**How the biaxial strain in the (001) plane must be set to reach the wanted volume per atom in TaNi3Si3Ge (Pm)**

Problem: at which biaxial strain in the (001) plane does the volume per atom of TaNi3Si3Ge (Pm) reach 13.713 Å³, to within 0.020 Å³? This is answered by calculations with PET-OMat-S in UPET 0.3.1. Calculations can only be run at the following settings: -0.75, 0, +0.75 and +1.5 %.

Starting at 0 %, the calculation gives 13.592 Å³. The current result is too low. Given that stretching a crystal usually gives it more volume, +1.5 % is the sensible next choice, and it yields 13.806 Å³. A straight line through the last two runs reaches the target at about +0.85 %. The nearest available setting is +0.75 %, which gives 13.706 Å³. This falls within the tolerance, which ends the search.

All the runs mentioned so far are given in the table below, in the order of calculation.

| strain (%) | volume per atom (Å³) |
|---|---|
| 0 | 13.592 |
| 1.5 | 13.806 |
| 0.75 | 13.706 |